## Finding the number of layers that gives WSe2 (P6_3/mmc) the wanted band gap

The question here is at which number of layers the band gap of WSe2 (P6_3/mmc) reaches 1.68 eV, within 0.04 eV. Calculations with LDA in GPAW 26.7.0 are used to answer it. Only the settings 1, 2, 3 and 4 layers can be used for the calculations.

The first run, at 4 layers, gives 0.98 eV.

The starting setting sat at the edge of what is available, and the value it produced is too low. That leaves only settings on one side. Running 3 layers next gives 1.07 eV.

That step was in the right direction but too short. We go further, to 2 layers, which gives 1.27 eV.

The direction was right, but the step was not large enough. A run further on, at 1 layer, gives 1.69 eV.

That is within the accepted range of the target, so the search finishes here.